### Finding a crystal with a target band gap among films that contain yttrium

The question is which of 13 films that contain yttrium has a band gap of 0.5 eV, within 0.1 eV. The band gap is calculated for one candidate at a time with PBEsol in Quantum ESPRESSO.

The mean nearest-neighbour distance values below come from earlier calculations, one for each candidate.

```
candidate       crystal structure                    film  mean nearest-neighbour distance (Å)
Y2O3(0001)                   R-3c                  14.9 Å                                 2.18
Y3Ru(010)                    Pnma                   9.1 Å                                 2.75
YIr(110)                CsCl type                   4.8 Å                                 2.77
YTeF(100)                  P4/nmm                  12.2 Å                                 2.52
YP(001)                 rock salt                  22.4 Å                                 2.78
YSc2In3N6(100)                  –  10 Å, Y at the surface                                 2.21
YInP2(110)                      –   8 Å, Y at the surface                                 2.61
YTlBr4(010)                  Cmmm                  20.9 Å                                 2.83
Y2C(11-20)                   R-3m                   5.3 Å                                 2.30
YOF(100)                   P4/nmm                   9.5 Å                                 2.23
YScO3(010)                 P2_1/m                   5.6 Å                                 2.05
Y2Si2O7(010)               P2_1/c                  16.2 Å                                 1.74
YRu2Si2(100)               I4/mmm                   4.1 Å                                 2.45
```

In films that contain yttrium, the mean nearest-neighbour distance and band gap have tended to move in opposite directions in earlier results: a larger mean nearest-neighbour distance mostly means a smaller band gap. That guides the search.

Starting with YTeF(100), the calculated band gap is 0.8 eV. Since the result is too high, I moved to a crystal with a larger mean nearest-neighbour distance, namely YInP2(110) (2.61 Å), which gives 0.5 eV. That is within tolerance, so this crystal is the answer to the search.